### Searching crystals of two elements for a wanted density

Our task is to find, among 14 crystals of two elements, a crystal whose density is 4.8 g/cm³, within 0.3 g/cm³. We use PBE in Quantum ESPRESSO and calculate one candidate after another.

The mean atomic mass is already known for every candidate. Here it is:

| candidate | structure | mean atomic mass (u) |
|---|---|---|
| CaGe | Cmcm | 56.4 |
| ZnCu | CsCl type | 64.5 |
| FeCo3 | P-6m2 | 58.2 |
| LaSe | rock salt | 108.9 |
| YN | NiAs type | 51.5 |
| Li3La | Cu3Au type | 39.9 |
| CoAg | P-3m1 | 83.4 |
| MoSi | Cmmm | 62.0 |
| NiSi | P6_3/mmc | 43.4 |
| BN | wurtzite | 12.4 |
| TiAl | P-3m1 | 37.4 |
| MoN | I4/mmm | 55.0 |
| Ir2N | P6_3/mmc | 132.8 |
| CO2 | P6_422 | 14.7 |

Earlier results tell us something useful about crystals of two elements: when the mean atomic mass is higher, the density is mostly higher as well. This guides which candidate we pick. For MoSi, the first one we try, the density is 7.1 g/cm³. That is too high, so next we try a crystal with a lower mean atomic mass: NiSi, whose mean atomic mass is 43.4 u. It gives 4.6 g/cm³. That is the crystal we wanted. The search ends here.